Target band gap within crystals of 5 elements

Among 14 crystals of 5 elements, one with a band gap of 4.23 eV, within 0.30 eV, is sought. Each candidate gets its own rev-vdW-DF2 calculation in CP2K. Candidates with their known mean atomic mass:

| candidate | mean atomic mass (u) |
|---|---|
| AlGaIn4Bi4P2 (C222) | 121.15 |
| ZnCu2SnSeS3 (P1) | 60.79 |
| ScGeSnSbSe5 (P3m1) | 83.66 |
| BaPb2C2O6F2 (R-3m) | 54.60 |
| Y2Re4SiGeC2 (Amm2) | 104.74 |
| Nb2WMoSe4S4 (Pm) | 75.81 |
| Cd4Hg2Te4SeS (C2) | 122.69 |
| Ge2Sn2TeSe4S3 (P3m1) | 76.86 |
| CsRbNaScF6 (F-43m) | 40.03 |
| CsRbYTlCl6 (F-43m) | 72.44 |
| CsRbPdBr5F (Imm2) | 82.59 |
| Cs2SnPbBr2Cl4 (I4/mmm) | 89.33 |
| LiZnPTe2Se2 (C2) | 73.78 |
| CsRbNaScF6 (P4_2/mmc) | 40.03 |

In crystals of 5 elements, mean atomic mass is a useful guide, since earlier results mostly pair a higher mean atomic mass with a smaller band gap.

1. The search begins with Cs2SnPbBr2Cl4, whose band gap is 1.18 eV.
2. To raise the result, the next crystal has a lower mean atomic mass: ZnCu2SnSeS3, at 60.79 u. Its calculation gives 0.00 eV.
3. Against the rule of thumb, ZnCu2SnSeS3 moved the result away from the target. So the mean atomic mass is not the only factor. Searching on. Since the value is too low, CsRbNaScF6 (F-43m) is tried next for its lower mean atomic mass of 40.03 u. It gives 6.96 eV.
4. Linear estimate from the last two results: a mean atomic mass of about 48.17 u. Next is BaPb2C2O6F2 (54.60 u), the closest left, with 4.17 eV.

Close enough to 4.23 eV, so this crystal is the one looked for.